ReTe2 (Pa-3): determination of the biaxial strain in the (110) plane required for a specified in-plane stress

The task is to find the biaxial strain in the (110) plane at which the in-plane stress of ReTe2 (Pa-3) reaches −1.1 GPa, to within 0.2 GPa. Calculations with CHGNet 0.3.0 in the chgnet package are used to answer it. The settings that can be calculated are -1.6, -0.8, +0.8 and +1.6 %. Values in between cannot be run.

At +0.8 % the result is 1.2 GPa. Because more stretching needs more tensile stress, a value that is too high points towards −1.6 %. That setting is run next and yields −2.1 GPa.

A straight line through the last two runs reaches the target at about −0.87 %. The nearest available setting is −0.8 %, which gives −1.1 GPa. That lies within tolerance, and no further runs are needed.

A complete record of the runs, in order of execution, is given in the table below.

| strain (%) | in-plane stress (GPa) |
|---|---|
| 0.8 | 1.2 |
| −1.6 | −2.1 |
| −0.8 | −1.1 |